Dependence of the minimum direct gap of W2MoSeS5 (single layer) on strain along a shortest lattice vector under uniaxial stress

The aim is the strain along a shortest lattice vector under uniaxial stress that brings the minimum direct gap of W2MoSeS5 (single layer) to 2.24 eV within 0.01 eV. The calculations use HSE06@PBE in GPAW. The crystal structures had been relaxed with PBEsol before these calculations. Calculations are available only at -1, -0.5, 0, +0.5 and +1 %.

The first run, at 0 %, gives 2.29 eV. A single run leaves the direction open, and the value is above the target. We therefore calculate at -1 % as well and obtain 2.35 eV. From the last two runs, a linear estimate puts the target at about +0.83 %. The closest available setting is +1 %, which gives 2.23 eV. This value falls within the tolerance, and no further runs are needed.